Worked example: the strain along [0001] under uniaxial stress at which LaTa3Pb3O12 (R3m) reaches a given volume per atom

For LaTa3Pb3O12 (R3m) we seek the strain along [0001] under uniaxial stress that brings its volume per atom to 13.138 Å³, allowing a tolerance of 0.010 Å³. The calculations are run with PET-OMAD-S+D3(BJ) in UPET. The settings at which a run can be made are -1, 0, +1 and +2 %, and none besides.

Starting at -1 %, the result is 12.957 Å³. As the current value is too low and stretching a crystal usually gives it more volume, the search moves to +1 %. This gives 13.097 Å³. From a linear estimate, about +1.6 % should hit the target. The closest available setting is +2 %, and its result is 13.161 Å³. No available setting meets the tolerance. The target, 13.138 Å³, falls between the results at the neighbouring settings +1 % and +2 %, and the nearer of them is +2 %, giving 13.161 Å³. Interpolating linearly between the two, we would reach the target at roughly +1.6 %.